Determination of the share of Cu replaced by Ag at which CuGePS (R3m) attains a specified volume per atom

The question considered is which share of Cu replaced by Ag brings the volume per atom of CuGePS (R3m) to 21.4 Å³, with a tolerance of 0.1 Å³. It is answered by r2SCAN calculations in the unnamed code. Results exist for the settings 0, 25, 50, 75 and 100 % only. Intermediate settings were not computed.

The run at 25 %, the first of the series, gives 19.4 Å³. This is below the target. Since one run does not show which direction to take, a second run is made at 0 %, giving 18.7 Å³.

A linear estimate from the last two results places the target near 96 %. The closest setting, 100 %, gives 21.4 Å³. This value lies within the tolerance of the target, and the search stops after three runs.